The target is a lattice parameter c of 5.830 Å for BeCdNCl (P3m1), with a tolerance of 0.020 Å. Runs with WC in SIESTA are made at different values of the pressure until it is met. Calculations are available only at 0, 5, 10 and 20 GPa.

A first run at 5 GPa gives 5.938 Å.
Because pressure usually shortens the lattice parameters, the search can respond to a value that is too high in a definite way. It continues with 20 GPa. That run gives 5.727 Å.
A straight line through the last two runs reaches the target at about 12.7 GPa. The nearest available setting is 10 GPa, which gives 5.836 Å.
With this value the target is reached within the tolerance. The search is complete.